**The strain along [110] under uniaxial stress at which GeO2 (rutile) reaches a chosen minimum direct gap**

The task is to find the strain along [110] under uniaxial stress at which the minimum direct gap of GeO2 (rutile) reaches 1.23 eV, within 0.01 eV. We answer it with PBE calculations in VASP. Here the available settings are -0.75, 0, +0.75 and +1.5 %, and results exist for no others.

A first calculation at 0 % yields 1.20 eV.
That lies below the target. To learn which way to move, we add a run at +1.5 %, which gives 1.14 eV.
A linear estimate based on the last two runs gives about -0.75 %. The nearest possible setting, -0.75 %, yields 1.23 eV.
With this result inside the tolerance, the search is finished.

For reference, all of these runs are collected in the following table in the order they were made.

| strain (%) | minimum direct gap (eV) |
|---|---|
| 0 | 1.20 |
| 1.5 | 1.14 |
| -0.75 | 1.23 |